Target strain normal to the plane for SiO2 (C2): a search over the biaxial strain in the (001) plane

To find the biaxial strain in the (001) plane for which the strain normal to the plane of SiO2 (C2) is -0.70 % (within 0.20 %), I ran a series of PET-OMat-S calculations in UPET. Only -2, -1, +1 and +2 % can be used as settings.

Starting at +2 %, I obtain -1.74 %.

The value so far is too low. Since a crystal that is stretched in a plane usually gets thinner across it, I moved to +1 %, which gave -0.80 %.

This is within the tolerance of the target, so I stopped the search here.